The task is to find the pressure at which CsLaCl4 (R-3m) has a lattice parameter a of 4.889 Å, to within 0.010 Å. The calculations use SevenNet-0 in SevenNet. Only the following settings are available for runs: 0, 1.5, 3, 4.5 and 6 GPa.

We begin at 0 GPa and obtain 5.092 Å. At this stage the value is too high. Physics helps with the next step: pressure usually shortens the lattice parameters. We therefore choose 3 GPa, which gives 4.943 Å. If the value changes linearly, the target lies at about 4.1 GPa. So we take 4.5 GPa, the nearest setting, and find 4.895 Å. Since this is within the tolerance, the search is finished after three runs.

It helps to see all the runs together. The table gives them in the order in which they were done.

| pressure (GPa) | a (Å) |
|---|---|
| 0 | 5.092 |
| 3 | 4.943 |
| 4.5 | 4.895 |